The task is to find the share of S replaced by Se at which Cu2ZnSnS4 (I-4) has a mean nearest-neighbour distance of 2.381 Å, to within 0.006 Å. The calculations use rev-vdW-DF2 in CP2K 2026.2. We can only run the calculation at the following settings: 0, 25, 50, 75 and 100 %.

The first run, at 50 %, gives 2.369 Å.

Since the result is too low and one run gives no direction, we add a run at 100 %. It gives 2.468 Å.

We now know the target falls between the results at 50 % and 100 %. At 75 %, a setting between them, we get 2.384 Å.

With this, we are within the tolerance of the target, and no further runs are needed.

Here are the runs from this section once more, in the order in which they were done.

```
share replaced (%)  mean nearest-neighbour distance (Å)
50                                                2.369
100                                               2.468
75                                                2.384
```